**Finding the biaxial strain in the (0001) plane that gives Ir (hcp) a desired volume per atom**

We next determine the biaxial strain in the (0001) plane that gives Ir (hcp) a volume per atom of 13.936 Å³, within 0.040 Å³, through a series of PET-MAD-S 1.6 calculations in UPET 0.3.1. Runs are available at -2, -1, 0, +1 and +2 % and at no other settings.

The first run, at +2 %, gives 14.736 Å³.

The value so far is too high. Since stretching a crystal usually gives it more volume, the next run moved to 0 %, which gave 14.357 Å³.

From a straight line through the last pair of results, the target should be reached near -2.2 %. The nearest setting available to us is -2 %, and it yields 13.960 Å³.

This is within the tolerance of the target value, so the search ends here after three runs.